Which of 12 films with (110) faces that contain nickel has a maximum atomic spin moment of 0.822 μB, within 0.100 μB? The maximum atomic spin moment is calculated with PBE in GPAW for one candidate at a time.

The table below lists the density of states near the Fermi level of every candidate, taken from earlier calculations.

| candidate | crystal structure | film | DOS within 0.2 eV of the Fermi level (states/eV per atom) |
|---|---|---|---|
| NiAu2Pd(110) | P4/mmm | 6.2 Å | 1.28 |
| MnNi2Ge(110) | Heusler | 4.1 Å | 0.69 |
| Ni(110) | fcc | 9.9 Å | 1.73 |
| FeNi2Pt(110) | Pmmm | 8.5 Å | 1.08 |
| Al5Fe2Ni7(110) | – | 14 Å, Fe at the surface | 0.65 |
| FeNiPt2(110) | P4/mmm | 5.8 Å | 1.35 |
| MnFeNi2(110) | P4/mmm | 3.7 Å | 0.98 |
| AlCoNi(110) | half-Heusler | 9.7 Å | 1.33 |
| MnAlNiPd(110) | P4mm | 6.3 Å | 0.47 |
| CoNiPt2(110) | Pmmm | 6.5 Å | 1.35 |
| MnNiSb(110) | half-Heusler | 8.3 Å | 0.33 |
| NiPd(110) | P4/mmm | 11.5 Å | 1.65 |

Earlier results for films with (110) faces that contain nickel show that those with a higher density of states near the Fermi level mostly have a smaller maximum atomic spin moment. This guides the choice of candidates.

AlCoNi(110) is calculated first: 1.305 μB. Above target. NiPd(110), whose density of states near the Fermi level is higher at 1.65 states/eV per atom, gives 0.902 μB. This crystal satisfies the search for 0.822 μB. Total: two runs.